### Search for the pressure at which ZnS (wurtzite) reaches a target band gap

For ZnS (wurtzite), the pressure is varied until the band gap comes within 0.02 eV of 2.41 eV, with each setting calculated in VASP at the PBEsol level. Runs are restricted to the settings 0, 2.5, 5 and 10 GPa.

The first run is made at 0 GPa and gives 2.15 eV.

The first run was made at the extreme setting of the range, and the value obtained there was too low. Only settings on one side remain, so 2.5 GPa is run next. It gives 2.29 eV.

The last two runs are joined by a straight line, which meets the target at roughly 4.6 GPa. A run at 5 GPa, the nearest available setting, yields 2.40 eV.

With this result inside the tolerance, the search is complete after three runs.